We have 10 crystals that contain phosphorus. We want one with an elastic constant C33 of 107 GPa, give or take 10 GPa. Each candidate is calculated separately with r2SCAN+D3(BJ)-ATM in the unnamed code. From earlier calculations, we already know the mean nearest-neighbour distance of each candidate. Here they are.

| candidate | structure | mean nearest-neighbour distance (Å) |
|---|---|---|
| AlBPN | P3m1 | 1.77 |
| In2SbP | P-4m2 | 2.65 |
| GaBPN | P3m1 | 1.77 |
| InBPN | P3m1 | 1.82 |
| KBa4P3O | I4/mcm | 2.66 |
| Al2InSbP2 | P3m1 | 2.43 |
| Al2PN | R3m | 2.02 |
| AlP | wurtzite | 2.36 |
| AlGa2As2P | P3m1 | 2.40 |
| Al3AsP2 | P3m1 | 2.38 |

Earlier results for crystals that contain phosphorus show a trend. Those with a larger mean nearest-neighbour distance mostly have a lower elastic constant C33. We use this to guide the choice. The search begins with AlP. Its elastic constant C33 is 189 GPa. Too high. We move to In2SbP, whose mean nearest-neighbour distance is larger at 2.65 Å. That gives 81 GPa. The result is too low, so the next mean nearest-neighbour distance should be smaller. Al2InSbP2 has 2.43 Å. It gives 142 GPa. Here is where the search ends. The results so far, together with the rule we searched by, put the wanted crystal at a mean nearest-neighbour distance between 2.43 Å and 2.65 Å. None of the untried candidates falls in that window. The closest we got was In2SbP, at 81 GPa. That took three runs in total.